Calculations with PBEsol in Quantum ESPRESSO 7.5 are used to locate the pressure at which the bulk modulus of Sc (hcp) reaches 77.09 GPa to within 1.00 GPa. Runs are limited to 0, 2, 4 and 6 GPa, and no intermediate settings are available.

The initial calculation at 0 GPa yields 57.47 GPa.

A value that is too low at the outermost setting leaves only one direction for the search. The next run therefore used 2 GPa, and the value obtained was 64.10 GPa.

The last two results define a straight line that meets the target at about 5.9 GPa. At 6 GPa, the nearest setting available, the value is 76.58 GPa.

The target value is thus reached within the tolerance, and the search ends at this point.